At which share of Sc replaced by In does the lattice parameter a of Sc5AlN6 (P2/m) come to 5.5988 Å? The answer is found by calculations with PBEsol in VASP. A deviation of up to 0.0090 Å is accepted. Runs are possible only at the following settings: 0, 40, 60, 80 and 100 %.

The search starts at 0 %. The result is 5.4132 Å. The first run used the setting at one end of the range, and its value is too low. Only settings on one side of it remain. The next run uses 40 %. It gives 5.5027 Å.

The last two results define a straight line. This line meets the target at about 83 %. The next run uses the nearest setting, 80 %, and gives 5.5587 Å. The last step fell short. The search continues past it, at 100 %. The calculation gives 5.5962 Å. The target of 5.5988 Å is reached within the tolerance. The search stops after four runs.